Which of 13 crystals of space group Pm has a longitudinal speed of sound of 4.633 km/s, within 0.100 km/s? We calculate the longitudinal speed of sound for one candidate at a time, with MACE-MPA-0+D3(BJ) in MACE.

The mean atomic mass is available for all candidates:

| candidate | mean atomic mass (u) |
|---|---|
| Al3SbAs2 | 58.76 |
| Ga3SbAs2 | 80.13 |
| SiGe2SnO8 | 35.00 |
| Bi5Sb3Se12 | 117.89 |
| Mg2Zn3Cd3O8 | 44.37 |
| Cs3RbAs4O8 | 56.99 |
| Al2Ga2Sb3P | 73.71 |
| Mg2ZnCdO4 | 36.30 |
| Zn4CdHgS6 | 63.91 |
| Al4Ga2As3P3 | 47.09 |
| In3SbAs2 | 102.68 |
| Hf2GeSnO8 | 56.36 |
| Zr3Si3N8 | 33.57 |

Earlier results show that for crystals of space group Pm the mean atomic mass and the longitudinal speed of sound mostly move in opposite directions: a higher mean atomic mass, a lower longitudinal speed of sound. The choice follows this rule. The first candidate is Al4Ga2As3P3, with a longitudinal speed of sound of 6.230 km/s. The result is above the target, so the next candidate has a higher mean atomic mass. Al2Ga2Sb3P, at 73.71 u, gives 4.689 km/s. This crystal is therefore the one looked for. Search complete after two runs.